**Finding a crystal with a given volume per atom among crystals of space group R-3m that contain lead**

We had 14 crystals of space group R-3m that contain lead and wanted one with a volume per atom of 16.014 Å³, give or take 0.900 Å³. Each candidate took its own PET-OMat-S calculation in UPET, one after the other. What we knew going in was the mean atomic mass of each candidate, shown below.

| candidate | mean atomic mass (u) |
|---|---|
| Cu3Pb | 99 |
| MgPb | 116 |
| Pb8Te4SeS3 | 146 |
| TiPbN2 | 71 |
| SnPb4S5 | 111 |
| CdPb3Se4 | 131 |
| HfPbH6 | 49 |
| VPbN2 | 72 |
| Pb5TeSe2S2 | 139 |
| TlPb | 206 |
| Si5PbN8 | 33 |
| CdPb3Se2S2 | 120 |
| Pb4SeS3 | 125 |
| SnPb | 163 |

We relied on a trend from earlier results for crystals of space group R-3m that contain lead: a higher mean atomic mass mostly came with a larger volume per atom.

Our first calculation was for TiPbN2 and gave a volume per atom of 13.283 Å³.

The value was too low. Next came VPbN2, a crystal with a higher mean atomic mass (72 u), and it gave 13.017 Å³.

The result for VPbN2 moved away from the target, against the rule of thumb, so mean atomic mass was not all that mattered. We went on with the search. To bring the value up, the next pick had a higher mean atomic mass. It was Cu3Pb, whose mean atomic mass was 99 u, and the result was 15.912 Å³.

This was the crystal we wanted, so we stopped there.